The question addressed here is which of 16 crystals of space group C2 reaches a band gap of 1.40 eV, allowing a deviation of 0.20 eV. Candidates were calculated singly with LDA in GPAW. The geometries were taken from an earlier relaxation performed with PBE. The table below lists the mean atomic mass of each candidate, which is already known.

```json
[
  {"candidate": "SnO2", "mean atomic mass (u)": 50},
  {"candidate": "CsCrP2Se7", "mean atomic mass (u)": 73},
  {"candidate": "Sb2AsPO8", "mean atomic mass (u)": 40},
  {"candidate": "Hf2GeO6", "mean atomic mass (u)": 58},
  {"candidate": "Ge2TeS3", "mean atomic mass (u)": 62},
  {"candidate": "Pb6Te3Se2S", "mean atomic mass (u)": 151},
  {"candidate": "MgSc6HfO12", "mean atomic mass (u)": 33},
  {"candidate": "Zr2GeO6", "mean atomic mass (u)": 39},
  {"candidate": "Si3Pb2C5", "mean atomic mass (u)": 56},
  {"candidate": "Ti2GeO6", "mean atomic mass (u)": 29},
  {"candidate": "ScGaSi2O7", "mean atomic mass (u)": 26},
  {"candidate": "Si2TeS3", "mean atomic mass (u)": 47},
  {"candidate": "HfAg2WO6", "mean atomic mass (u)": 67},
  {"candidate": "Hf2Nb4B3C2", "mean atomic mass (u)": 71},
  {"candidate": "Hf2Nb4B5", "mean atomic mass (u)": 71},
  {"candidate": "GaIn10Sn", "mean atomic mass (u)": 111}
]
```

Earlier results for crystals of space group C2 show that those with a higher mean atomic mass mostly have a smaller band gap. This tendency guides the choice of the next candidate. Starting with Ti2GeO6, the result is 3.53 eV. To lower the result, a candidate with a higher mean atomic mass is needed. Hf2Nb4B3C2, at 71 u, gives 0.00 eV. The last two results define a straight line. It reaches the target at a mean atomic mass of about 54 u. Among those left, Si3Pb2C5 is closest, at 56 u, and gives 1.61 eV. Linear estimate from the last two points: target at a mean atomic mass of about 58 u. Closest remaining candidate: Hf2GeO6, at 58 u. Result: 4.10 eV. With Hf2GeO6, the result departed from the target despite the rule of thumb. Other factors besides the mean atomic mass evidently play a part, and the search goes on. To lower the result, a candidate with a higher mean atomic mass is needed. HfAg2WO6, at 67 u, gives 1.27 eV. This crystal meets the target within the tolerance and is the one sought.